The goal is the biaxial strain in its plane at which GeBi2Te4 (single layer) has a mean nearest-neighbour distance of 3.0435 Å, to within 0.0010 Å. Each run uses PET-OMat-S in UPET 0.3.1. Calculations can be done for 0, +1, +2 and +3 % and for no other setting.

The first run, at +2 %, gives 3.0627 Å. So far the result is too high. We know that stretching a crystal usually moves its atoms apart. That points to +1 %, which gives 3.0530 Å. A linear estimate from the last two points gives about 0.0 %. We run the closest available setting, 0 %, and get 3.0437 Å. This meets the target, 3.0435 Å, within the tolerance. The search took three runs.